Calculations with PET-MAD-S 1.6 in UPET 0.3.1 were used to determine the pressure at which Al7NiPt2Ru4 (P4mm) attains a density of 9.359 g/cm³, within 0.010 g/cm³. Within this study, runs can be made at 0, 2, 4 and 6 GPa and at no other setting.

A first calculation at 0 GPa results in 9.260 g/cm³. At this stage the result was too low. It is known that pressure raises the density, so 2 GPa was chosen next, giving 9.358 g/cm³. Since this result is within the tolerance, no further runs were needed. In total, the search took two runs.